Looking through crystals that contain tin for a given phonon-limited resistivity at 300 K

We have 16 crystals that contain tin and want one whose phonon-limited resistivity at 300 K is 16.53 μΩ cm, plus or minus 2.00 μΩ cm. One candidate at a time, we calculate it with PBEsol in the unnamed plane-wave code. Earlier calculations give us the Drude plasma energy for each candidate. They are collected here:

| candidate | structure | Drude plasma energy (eV) |
|---|---|---|
| NiCuSn2 | P-3m1 | 7.05 |
| SnP | I4mm | 7.46 |
| InAuPd2Sn | P3m1 | 6.07 |
| SnP | rock salt | 8.92 |
| InAuSn | half-Heusler | 6.68 |
| InAuPtSn | P3m1 | 7.04 |
| BaCuSn3 | I4mm | 4.61 |
| NiAuSn4 | P4/mmm | 6.62 |
| CoSn | P6/mmm | 4.31 |
| Ni3AuSn2 | P6/mmm | 4.60 |
| ZrNi4Sn | F-43m | 2.40 |
| CuAgSn2 | P-3m1 | 7.47 |
| YTiSn | P4/nmm | 2.43 |
| IrSn | NiAs type | 6.28 |
| CuPdSn2 | P-3m1 | 7.29 |
| InNiAuSn | P3m1 | 6.95 |

For crystals that contain tin, the Drude plasma energy and the phonon-limited resistivity at 300 K have mostly moved in opposite directions in earlier results: a higher Drude plasma energy, a lower phonon-limited resistivity at 300 K. That tells us where to look next.

We start with SnP (rock salt), and its phonon-limited resistivity at 300 K comes out at 6.99 μΩ cm. Too low. We go to a lower Drude plasma energy and take CuAgSn2, whose Drude plasma energy is 7.47 eV. That gives 7.98 μΩ cm. Since that's too low, we look for a lower Drude plasma energy. For NiAuSn4 the Drude plasma energy is 6.62 eV, and the result is 13.62 μΩ cm. A straight line through the last two results puts the target at a Drude plasma energy of about 6.18 eV. Of the crystals left, IrSn comes nearest with 6.28 eV, and it gives 9.61 μΩ cm. The rule of thumb doesn't hold for IrSn: the result got further from the target, so other things matter besides the Drude plasma energy. Since that's too low, we look for a lower Drude plasma energy. For InAuPd2Sn the Drude plasma energy is 6.07 eV, and the result is 17.02 μΩ cm. That is within the tolerance, so this crystal is the one we were looking for, found after five runs.